**Which of the crystals of two elements has the wanted minimum direct gap**

Here we look for a crystal among 13 crystals of two elements with a minimum direct gap of 1.989 eV, within 0.200 eV, calculating the minimum direct gap with SCAN in VASP 6.6.1 candidate by candidate. The structures used here come from an earlier relaxation with r2SCAN+rVV10. For every candidate, the mean atomic mass is known in advance. Here it is:

| candidate | structure | mean atomic mass (u) |
|---|---|---|
| B2O3 | R-3c | 13.92 |
| SnS | Cmcm | 75.38 |
| GeH2 | P2_12_12_1 | 24.88 |
| GeF2 | P2_12_12_1 | 36.88 |
| PbS2 | P6_3mc | 90.44 |
| Ga2Se3 | Pnma | 75.27 |
| SnSe | Pnma | 98.84 |
| TiS2 | P6_3mc | 37.33 |
| PtS2 | P6_3mc | 86.40 |
| MoTe2 | P6_3/mmc | 117.05 |
| Sb2Se3 | Pnma | 96.09 |
| Sc2Se3 | Pnma | 65.37 |
| ZrS2 | P6_3mc | 51.78 |

The choice here is guided by earlier results for crystals of two elements, where a higher mean atomic mass has mostly come with a smaller minimum direct gap.

1. First up is PbS2, with a result of 0.499 eV.
2. Too low. Moving to a lower mean atomic mass, the next choice is ZrS2 (51.78 u), which yields 1.852 eV.

This crystal is within the tolerance, and the search is complete.